We want the pressure at which Ca (fcc) has a Drude plasma energy of 4.12 eV, with a tolerance of 0.04 eV. Each run is a PBEsol calculation in the unnamed code. Only the following settings can be used in a run: 0, 0.5, 1 and 2 GPa.

The first setting tried is 1 GPa, which gives 3.81 eV. Too low. A single run does not say which way to change the setting, so the next run is at 2 GPa. It gives 3.35 eV. The linear estimate from the last two runs is about 0.33 GPa. At 0.5 GPa, the nearest available setting, the result is 3.97 eV. A straight line through the last two runs reaches the target at about 0.14 GPa. The nearest available setting is 0 GPa, and it gives 4.11 eV. The value is close enough to the target of 4.12 eV, so no further run is needed.